**A search among crystals that contain molybdenum for a prescribed minimum direct gap**

From a pool of 8 crystals that contain molybdenum, one candidate at a time is calculated with RPBE in GPAW, with the goal of finding a minimum direct gap of 1.38 eV to within 0.02 eV. All structures had been optimised with PBE+D3(BJ) before the present calculations.

The table below lists the previously known mean atomic mass of each candidate.

| candidate | structure | mean atomic mass (u) |
|---|---|---|
| MoTeSe | P-3m1 | 100.84 |
| MoSeS | R3m | 68.99 |
| MoS2 | P6_3/mmc | 53.36 |
| Mo2TeS3 | P3m1 | 69.28 |
| W2Mo2Se3S5 | P3m1 | 79.73 |
| WMoO4 | Cm | 57.30 |
| W3MoSe5S3 | Cm | 94.88 |
| MoS2 | R3m | 53.36 |

Previous results for crystals that contain molybdenum reveal an inverse correlation: those with a higher mean atomic mass mostly exhibit a smaller minimum direct gap. This informs the order of evaluation. MoTeSe is calculated first and gives 1.26 eV. With the value too low, a lower mean atomic mass is sought, and W3MoSe5S3 (94.88 u) is selected. It returns 1.27 eV. As this falls short of the target, a crystal with a lower mean atomic mass is chosen next: W2Mo2Se3S5, with 79.73 u, which gives 1.06 eV. The calculation for W2Mo2Se3S5 runs against the rule of thumb, moving away from the target, so the mean atomic mass cannot be the only guide. We continue with the remaining candidates. With the value too low, a lower mean atomic mass is sought, and WMoO4 (57.30 u) is selected. It returns 1.38 eV. The target is reproduced within the tolerance, and this crystal is accordingly selected.